Biaxial strain in the (001) plane as a means of setting the mean nearest-neighbour distance of Si4GeC3 (Pm)

For Si4GeC3 (Pm), the question is which biaxial strain in the (001) plane brings the mean nearest-neighbour distance to 1.9416 Å, within 0.0020 Å. This is answered by calculations with PBEsol in the unnamed plane-wave code. Runs are limited to -2, -1, 0, +1 and +2 %, and no intermediate settings are available.

A first calculation is made at 0 % and gives 1.9505 Å. So far the value is too high. It is known that stretching a crystal usually moves its atoms apart. The search therefore moves to -2 %, which gives 1.9325 Å. Drawing a straight line through the two most recent points gives about -1.0 % for the target. The closest setting we can use is -1 %, and it yields 1.9420 Å. The target value is thus reached within the tolerance, and the search ends at this point.